I am searching 10 films with (11-20) faces for an electron affinity of 4.927 eV, within 0.070 eV, calculating one candidate at a time with PBEsol in GPAW 26.7.0. Geometries: relaxed earlier with PBE, then kept fixed for these calculations.

I collected the band gap of the candidates from earlier calculations:

| candidate | crystal structure | film | band gap (eV) |
|---|---|---|---|
| GaInSbP(11-20) | R3m | 6.4 Å | 0.2 |
| GaInAs2(11-20) | P3m1 | 8.4 Å | 1.1 |
| CsKBr2(11-20) | R-3m | 9.9 Å | 3.8 |
| AlGaSbP(11-20) | R3m | 8.3 Å | 0.9 |
| Ga2BiP(11-20) | R3m | 8.4 Å | 0.7 |
| Cd3Hg3Te2S4(11-20) | – | 7 Å, S at the surface | 0.6 |
| InN(11-20) | wurtzite | 7.1 Å | 0.5 |
| ZnCdTeSe(11-20) | P3m1 | 8.7 Å | 1.5 |
| SrPbTe2(11-20) | R-3m | 9.4 Å | 1.6 |
| GaAuTe2(11-20) | R3m | 9.1 Å | 0.7 |

Among films with (11-20) faces, a larger band gap has mostly gone with a smaller electron affinity in earlier results, so I let that guide the choice. First run: ZnCdTeSe(11-20), with an electron affinity of 4.059 eV. Too low. I moved to InN(11-20), whose band gap is smaller (0.5 eV), and got 4.919 eV. This is within tolerance, so the search ends here after two runs.